Search among crystals of three elements by minimum direct gap

Using GPAW 26.7.0 and r2SCAN, the minimum direct gap of 11 crystals of three elements is calculated one candidate at a time until a value of 4.41 eV within 0.20 eV is found. The crystal structures had been relaxed beforehand with PBEsol. The table below lists the known mean atomic mass of each candidate.

```
candidate  structure  mean atomic mass (u)
LaAlSe3        I-4m2                    81
Ga4As3P        P-43m                    67
Al2GaP3        I-4m2                    36
InCuO2      P6_3/mmc                    53
ScAl3O6           Cm                    22
RbNbO3          P4mm                    45
HgCdSe2        P-4m2                   118
YInN2           R-3m                    58
CsIF2           R-3m                    74
Ga2PN             Cm                    46
CsBrF6           R-3                    41
```

Earlier results for crystals of three elements show that those with a higher mean atomic mass mostly have a smaller minimum direct gap. For crystals of three elements, this is used to guide the choice.

For Ga4As3P, the first candidate, a minimum direct gap of 1.35 eV is obtained. With the result too low, Al2GaP3 is calculated next, as its mean atomic mass of 36 u is lower. The value obtained is 2.20 eV. A lower mean atomic mass is sought because the last value is too low. The candidate ScAl3O6 (22 u) is taken and gives 4.23 eV. This result is close enough to 4.41 eV, and the crystal is taken as the one sought. In total, three runs were made.